Goal: a Young's modulus of 80.03 GPa, within 2.00 GPa. Candidates: 13 crystals that contain phosphorus. Method: PET-OMat-S+D3(BJ) in UPET 0.3.1, one candidate per run.

Each candidate's mean nearest-neighbour distance has been calculated before. The values are listed below.

| candidate | structure | mean nearest-neighbour distance (Å) |
|---|---|---|
| AlGa2As2P | Imm2 | 2.3949 |
| Mg2PI | R3m | 2.5328 |
| AlInBiP | R3m | 2.5038 |
| Mg2SiPbP4 | I-4 | 2.3599 |
| Al6SbAs3P2 | Cm | 2.4200 |
| Al3In3As5P | P3m1 | 2.4888 |
| Ga4SbAsP2 | Pm | 2.4070 |
| Al5Sb2P3 | I-4m2 | 2.4421 |
| Ga5AsP4 | I-4 | 2.3663 |
| Al2AsP | Pmn2_1 | 2.3818 |
| Al3In2AsP4 | R3m | 2.3971 |
| Ga5AsP4 | Imm2 | 2.3651 |
| Al4Sb2AsP | P-42m | 2.4788 |

Earlier results for crystals that contain phosphorus show that a larger mean nearest-neighbour distance mostly goes with a lower Young's modulus. This guides the choice. First candidate: Al3In2AsP4. Result: 94.94 GPa. Above the target. Next candidate: Al5Sb2P3, with a larger mean nearest-neighbour distance of 2.4421 Å. Result: 90.41 GPa. Too high. We move to a larger mean nearest-neighbour distance and pick Al4Sb2AsP, whose mean nearest-neighbour distance is 2.4788 Å. This gives 87.60 GPa. Since the result is too high, we choose a crystal with a larger mean nearest-neighbour distance. This is Al3In3As5P, at 2.4888 Å. Its result is 79.36 GPa. Result: Al3In3As5P, with 79.36 GPa. That meets the target. Runs used: four runs.